With r2SCAN in VASP, 8 crystals of space group Cm that contain oxygen are calculated one at a time until a density of states near the Fermi level within 0.01 states/eV per atom of 0.30 states/eV per atom is found. The candidates and their volume per atom, as obtained in earlier calculations, are set out below.

| candidate | volume per atom (Å³) |
|---|---|
| Cd2CuGeO4 | 14.011 |
| Ti2FeRuO6 | 14.122 |
| FeRuBi2O6 | 13.178 |
| Zn3CuO4 | 11.771 |
| Mg2CuGeO4 | 10.264 |
| FeRuSb2O6 | 13.366 |
| Ta3NbO5 | 11.804 |
| TaNb2CO2 | 11.424 |

The choice is guided by earlier results for crystals of space group Cm that contain oxygen: in most of them, a larger volume per atom is accompanied by a lower density of states near the Fermi level.

The search starts with Ti2FeRuO6, which gives 0.13 states/eV per atom. Below target. Next: Ta3NbO5, smaller volume per atom (11.804 Å³). Result: 0.30 states/eV per atom. The crystal sought has thus been found, and the search is complete.